Which of the 12 crystals that contain bismuth has a minimum direct gap within 0.090 eV of 1.034 eV? I calculated the candidates in turn with PBE, using VASP. For each candidate, the volume per atom from earlier calculations is as follows.

```
candidate          volume per atom (Å³)
BiAsO4 (Cmcm)                     16.28
LiBiTe2 (R3m)                     38.92
Ba2ZnBiSb (Ima2)                  37.80
YAl2BiO6 (I-42m)                  10.67
BaSrBi4O12 (P2/m)                 17.48
Na2VBiO6 (R3)                     12.35
TaBiO4 (Cmmm)                     14.54
Li6BiP (P-6m2)                    17.84
Cd4Bi6ICl (C2)                    37.30
Ba2TaBiO6 (R-3)                   16.25
Sr2TaBiO6 (Pmm2)                  17.46
NaTi2BiO6 (P4mm)                  13.33
```

Among crystals that contain bismuth, a larger volume per atom has generally gone together with a smaller minimum direct gap in earlier results. The selection here is guided accordingly. Starting with Ba2TaBiO6, the result is 2.628 eV. Since the result is above the target, I chose a crystal with a larger volume per atom, namely Cd4Bi6ICl (37.30 Å³), which gave 0.487 eV. That is too low, so the next candidate should have a smaller volume per atom: Li6BiP, at 17.84 Å³. It gave 1.117 eV. This is the crystal in question, and the search ends after three runs.